Screening of crystals that contain lead for a target density

Which of 15 crystals that contain lead has a density of 6.479 g/cm³, within 0.200 g/cm³, is determined by calculating the density for one candidate at a time with PET-MAD-S 1.6 in UPET.

Each candidate is listed below with its known mean atomic mass.

| candidate | structure | mean atomic mass (u) |
|---|---|---|
| GePb3TeSe3 | Cm | 132.3 |
| GeSnPbC | R3m | 102.6 |
| SnPbTeSe | P4/mmm | 133.1 |
| Sn2Pb2TeSeS2 | Pmm2 | 115.3 |
| K2SnPbI6 | P4/mmm | 116.6 |
| Sc2Pb | P6_3/mmc | 99.0 |
| PbSeS | P4/mbm | 106.1 |
| Pb4Bi2PN | Amm2 | 161.5 |
| BePbAs2 | R3m | 91.5 |
| HgPb2Se3 | P-3m1 | 142.0 |
| K2PbBrF6 | Fm-3m | 47.9 |
| Pb2TeSe | P4mm | 155.2 |
| SrAl3Ge3Pb2H3 | R3 | 67.0 |
| AgPb3 | Cu3Au type | 182.4 |
| PbSb2P2I2 | R3m | 109.5 |

Earlier results for crystals that contain lead show that those with a higher mean atomic mass mostly have a higher density. For crystals that contain lead, this is used to guide the choice.

The density of GeSnPbC, taken first, comes out as 7.522 g/cm³. A lower mean atomic mass is sought because the last value is too high. The candidate BePbAs2 (91.5 u) is taken and gives 6.396 g/cm³. The crystal sought is thereby found, and no further candidates are examined.